Which of 14 crystals of space group I-4m2 has a formation energy of -0.5963 eV/atom, within 0.1000 eV/atom? To find out, the formation energy is calculated with PBE in Quantum ESPRESSO for one candidate at a time. We begin from the volume per atom of the candidates, taken from earlier calculations and given in the table that follows.

```
candidate   volume per atom (Å³)
LuTaO4                    14.202
Si3GePb4C8                14.342
NbFeO4                    12.769
Al4GaP5                   20.855
Zn5TeS4                   21.830
In3SbAs2                  31.916
ZnHg2Te2Se                32.306
Zn2CdO3                   13.739
ScNbSi2O8                 10.609
HfGeO4                    12.597
Al3SbAs2                  25.593
MgHg2Te2Se                34.018
Zn4CdSe5                  24.657
Ga3SbAs2                  25.831
```

To guide the choice, we rely on earlier results for crystals of space group I-4m2: in these, a larger volume per atom is mostly found together with a higher formation energy. We begin with Zn2CdO3, whose formation energy comes out at -1.2488 eV/atom. To raise the value, the next candidate is Zn5TeS4, with a larger volume per atom, namely 21.830 Å³. Its result is -0.7048 eV/atom. A linear estimate based on the last two points places the target at a volume per atom of roughly 23.444 Å³. We therefore calculate Zn4CdSe5, whose volume per atom of 24.657 Å³ is closest, and obtain -0.6788 eV/atom. Since the result falls within the tolerance, the search ends with this crystal.